To find the biaxial strain in the (001) plane at which SiGe (zinc blende) attains a maximum zone-centre phonon frequency without LO shift of 396.2 cm⁻¹, within 0.8 cm⁻¹, we performed a series of PBE calculations with CP2K 2026.2. Since runs are possible only at -1.5, -0.75, 0, +0.75 and +1.5 %, the answer is restricted to these values.

We began at -1.5 %, where the calculation yields 408.5 cm⁻¹. With the first run at the edge of the range giving too high a value, the search could continue in one direction only, and the run at -0.75 % then gave 404.2 cm⁻¹. The straight line defined by the last two results crosses the target at approximately +0.65 %, so the next run was made at +0.75 %, the nearest available setting. It yields 396.2 cm⁻¹. The result is thus within the tolerance, and the search concluded after three runs in total.